Adjusting biaxial strain in the (001) plane to reach a target mean nearest-neighbour distance for MgZn2CdO4 (Cm)

To identify the biaxial strain in the (001) plane giving a mean nearest-neighbour distance of 2.026 Å (tolerance 0.001 Å) for MgZn2CdO4 (Cm), we performed PBE calculations in Quantum ESPRESSO 7.5 at several settings. Runs are available at -2, -1, 0, +1 and +2 % and at no other settings.

The first run, at 0 %, gives 2.020 Å.

The value obtained so far is too low. Since stretching a crystal usually moves its atoms apart, the next run was made at +1 %, which gives 2.026 Å. With the target of 2.026 Å now matched within the tolerance, the search ends after two runs.